## Locating the biaxial strain in the (010) plane at which AlAgO2 (Pna2_1) reaches a set band gap

At which biaxial strain in the (010) plane does the band gap of AlAgO2 (Pna2_1) reach 2.302 eV, within 0.004 eV? We answer this with HSE06@PBE calculations in GPAW. Before these calculations, all structures were relaxed with a different method, PBEsol. The available runs cover -2.4, -1.2, 0, +1.2 and +2.4 % and no other settings.

The first run, at 0 %, gives 2.358 eV.

Too high, but a single run does not tell us the direction. At -2.4 % the result is 2.303 eV.

This meets the target: at -2.4 % the value is 2.303 eV, after two runs.